**Films that contain phosphorus: selection by electron affinity**

The aim is to find, among 12 films that contain phosphorus, one with an electron affinity of 3.76 eV to within 0.06 eV. Candidates are calculated one after another using LDA in VASP 6.6.1. Known from earlier calculations, the band gap of the candidates is as follows.

```
candidate,crystal structure,film,band gap (eV)
Al2Ga2InP5(100),Imm2,3.9 Å,1.60
GaBP2(11-20),R3m,3.5 Å,1.48
Al3GaAsP3(11-20),R3m,5.8 Å,0.32
AlIn4As2P3(11-20),R3m,4.1 Å,1.65
AlGa4P5(11-20),R3m,5.7 Å,0.27
B3SbAsP(11-20),P3m1,6.8 Å,0.24
GaAlP2(100),P-4m2,5.8 Å,0.32
AlInSbP(11-20),R3m,4.2 Å,1.63
Ga5AsP2N2(11-20),R3m,3.6 Å,2.11
ZnCdPF(11-20),P-6m2,4.0 Å,1.61
Ga3SbP2(11-20),P3m1,4.0 Å,1.51
Al3In2As3P2(11-20),R3m,8.1 Å,1.10
```

Guided by earlier results for films that contain phosphorus, in which a larger band gap mostly came with a smaller electron affinity, the search picks its candidates accordingly. First in line is AlInSbP(11-20). Its calculated electron affinity is 3.90 eV. Because the last result is too high, AlIn4As2P3(11-20) is chosen next for its larger band gap, 1.65 eV. It yields 3.91 eV. With AlIn4As2P3(11-20), the value moves away from the target despite the rule of thumb, so the band gap cannot be all that counts. The search proceeds. Since the result exceeds the target, the next candidate is Ga5AsP2N2(11-20), with a larger band gap of 2.11 eV. Its result is 3.73 eV. The result matches the target of 3.76 eV within the tolerance, so this is the crystal that was looked for.